Finding the pressure that gives TaPtSe4 (P2/m) a target lattice parameter b

The search looks for the pressure that brings the lattice parameter b of TaPtSe4 (P2/m) to 3.630 Å within 0.001 Å, using r2SCAN+D3(BJ) calculations in VASP 6.6.1. Calculations can be run at 0, 0.5, 1 and 2 GPa and at no other settings.

At 0 GPa, the first calculation gives 3.643 Å. With the value too high, the search moves toward 1 GPa because pressure usually shortens the lattice parameters. That run gives 3.630 Å. The result lies within the tolerance of the target, and the search stops after two runs.